### Search among films that contain nickel for a target maximum atomic spin moment

This report covers a search among 13 films that contain nickel for a maximum atomic spin moment of 1.915 μB within 0.080 μB. Each candidate is calculated separately with PBEsol in the unnamed code.

The candidates and their densities of states near the Fermi level, as obtained in earlier calculations, are listed here.

```
candidate        crystal structure                    film  DOS within 0.2 eV of the Fermi level (states/eV per atom)
NiPt3(001)                    C2/c                   8.9 Å                                                       1.67
FeNi3(100)                  I4/mmm                   3.5 Å                                                       1.24
FeNiCu(11-20)                 P3m1                   3.7 Å                                                       0.80
Ni4Pd(10-11)                  R-3m                   6.6 Å                                                       1.66
FeNi3B4(010)                  Amm2                   5.7 Å                                                       0.50
MnNi2Sn(110)               Heusler                   8.4 Å                                                       0.64
CoNiB(010)                    Ima2                   7.4 Å                                                       0.97
FeCoNi(010)                   Imm2                   7.0 Å                                                       1.18
CoNiCu(11-20)                 P3m1                   3.7 Å                                                       1.29
Ni3Pd(110)                       –  8 Å, Pd at the surface                                                       1.71
Co3Ni2Pt(001)             I4_1/amd                  21.0 Å                                                       1.20
Ni4PdPt2(11-20)                R3m                   5.3 Å                                                       1.89
CoNiRu2(110)                  Pmmm                   8.4 Å                                                       1.38
```

Earlier results for films that contain nickel show that those with a higher density of states near the Fermi level mostly have a smaller maximum atomic spin moment. This guides the choice of candidates.

The search begins with FeCoNi(010), for which the result is 2.798 μB. This is too high, so a crystal with a higher density of states near the Fermi level is next: Ni4Pd(10-11), with 1.66 states/eV per atom. It gives 0.839 μB. Linear estimate from the last two points: density of states near the Fermi level about 1.40 states/eV per atom. The closest remaining candidate is CoNiRu2(110), at 1.38 states/eV per atom, which yields 1.198 μB. Below target. The next candidate, Co3Ni2Pt(001), has a lower density of states near the Fermi level of 1.20 states/eV per atom and returns 1.964 μB. This is the crystal that was looked for, and the search ends.